## Matching a chosen minimum direct gap within crystals with the rock-salt structure

Runs with mBJ in VASP are made on 9 crystals with the rock-salt structure, one candidate at a time, to find one with a minimum direct gap of 6.146 eV to within 0.100 eV. The geometries used here come from an earlier relaxation with PBEsol.

Below, for each candidate, is its mean atomic mass, which is known beforehand.

| candidate | mean atomic mass (u) |
|---|---|
| NaH | 12.00 |
| CaSe | 59.52 |
| LiH | 3.97 |
| SrTe | 107.61 |
| RbH | 43.24 |
| CsH | 66.96 |
| KH | 20.05 |
| PbSe | 143.09 |
| BaTe | 132.47 |

Among crystals with the rock-salt structure, a higher mean atomic mass has mostly gone with a smaller minimum direct gap in earlier results. The search uses this as a guide.

The calculation for SrTe, the first candidate, gives 3.001 eV.

As the result is below the target, the next candidate should have a lower mean atomic mass. NaH, at 12.00 u, comes out at 7.227 eV.

On a straight line through the last two results, the target would lie at a mean atomic mass of roughly 36.46 u. Among the remaining candidates RbH comes closest, with 43.24 u. It gives 5.472 eV.

Linear estimate from the last two results: a mean atomic mass of about 31.24 u. The closest remaining candidate is KH, at 20.05 u, which gives 6.125 eV.

With 6.125 eV for KH, the target of 6.146 eV is met, and the search ends after four runs.